Let us find the pressure at which AlB2N3 (C2/m) reaches a density of 2.45 g/cm³, to within 0.01 g/cm³. We try settings one at a time, calculating each with Quantum ESPRESSO at the rev-vdW-DF2 level. Keep in mind that results can be obtained for 0, 0.5, 1, 1.5 and 2 GPa only, so those are the settings we can check.

Run one is at 0 GPa and yields 2.41 g/cm³.

So far the result is too low. Here it helps that pressure raises the density. Following that, we move to 0.5 GPa, which gives 2.45 g/cm³.

That is within the tolerance of the target, so no further runs are needed.